Among 9 crystals of four elements, we look for a minimum direct gap of 1.980 eV, within 0.200 eV. The minimum direct gap of each candidate is calculated in turn, with HISS+SOC in the unnamed plane-wave code. We do know one thing in advance: the mean atomic mass of each candidate, listed below.

```
candidate,structure,mean atomic mass (u)
Sr2ZnWO6,I4/m,52.05
Al3Ga2InP6,P3m1,43.42
SrPtS2O,Cmcm,72.56
ZnCu2GeSe4,I-42m,72.62
Ba2ZnWO6,Fm-3m,61.99
Al3Ga2InAs6,P3m1,65.40
Al3Ga2InN6,P3m1,34.94
Al3Ga2InSb6,P3m1,88.81
Ca2ZnWO6,I4/m,42.54
```

Among crystals of four elements, a higher mean atomic mass has mostly gone with a smaller minimum direct gap in earlier results. This tells us where to look first.

Our first calculation is for Al3Ga2InSb6, with a result of 0.647 eV. We fell short, so next comes ZnCu2GeSe4, whose mean atomic mass of 72.62 u is lower. Its result is 1.318 eV. From the last two results, a straight line suggests a mean atomic mass of roughly 56.65 u. Among the candidates still open, Sr2ZnWO6 is closest with 52.05 u. It gives 5.569 eV. A linear estimate from the last two results points to a mean atomic mass near 69.42 u. The closest remaining candidate is SrPtS2O (72.56 u), which gives 2.045 eV. This crystal meets the target of 1.980 eV within the tolerance, so it is the one we were looking for. The search took four runs.